## Reaching a target volume per atom in Hf3CN2 (P6_322) by varying the biaxial strain in the (0001) plane

Which biaxial strain in the (0001) plane gives Hf3CN2 (P6_322) a volume per atom of 11.926 Å³, within 0.030 Å³? We find out by calculation with PET-MAD-S 1.6 in UPET. Only the settings 0, +0.8, +1.6 and +2.4 % are open to us.

The first run, at +0.8 %, gives 12.015 Å³.

So far the value is too high. We know that stretching a crystal usually gives it more volume. The search therefore moves to 0 %. The result is 11.861 Å³.

Consider the neighbours 0 % and +0.8 %. One result lies below 11.926 Å³, the other above. Both lie outside the tolerance. The closer of the two is 0 %, at 11.861 Å³. Drawing a straight line between them gives about +0.34 % for the target.